My question here is which of 8 crystals of the Cu3Au type reaches a transverse speed of sound of 2.6 km/s, with a tolerance of 0.1 km/s. I answered it by calculating candidates one after another with SevenNet-0 in SevenNet.

I begin with the volume per atom of the candidates, known from earlier calculations and given in the table below.

```
candidate  volume per atom (Å³)
NiAu3                    16.356
FeNi3                    11.040
NiPd3                    14.395
FePt3                    14.622
Zr3Ga                    20.750
InAg3                    19.032
ScIn3                    23.408
FePd3                    14.818
```

To choose among the candidates, I rely on a trend seen in earlier results for crystals of the Cu3Au type: where the volume per atom is larger, the transverse speed of sound is mostly lower.

For NiPd3, the first candidate, I obtain 2.3 km/s. The result is below the target. Moving to a smaller volume per atom, I took FeNi3, at 11.040 Å³, which gives 2.5 km/s. With this, I have found the crystal sought. The search took two runs.